Control of the volume per atom of WMoTe2Se2 (Cm) by the strain along [010] under uniaxial stress

Using rev-vdW-DF2 in VASP 6.6.1, we determine the strain along [010] under uniaxial stress at which WMoTe2Se2 (Cm) attains a volume per atom of 23.047 Å³, to within 0.030 Å³. We compute this quantity only at -2.4, -1.2, 0, +1.2 and +2.4 %.

Starting at -2.4 %, we obtain a value of 22.726 Å³. So far the value is too low. The known trend that stretching a crystal usually gives it more volume points toward -1.2 %, and the run there produces 22.893 Å³. A linear estimate from the last two runs puts the target near -0.1 %, so we run at 0 %, the closest available setting, and obtain 23.061 Å³. This result lies within the tolerance, and the search ends.

We summarize all of these runs below, in the order in which they were made.

\begin{tabular}{lr}
\hline
strain (\%) & volume per atom (Å³) \\
\hline
-2.4 & 22.726 \\
-1.2 & 22.893 \\
0 & 23.061 \\
\hline
\end{tabular}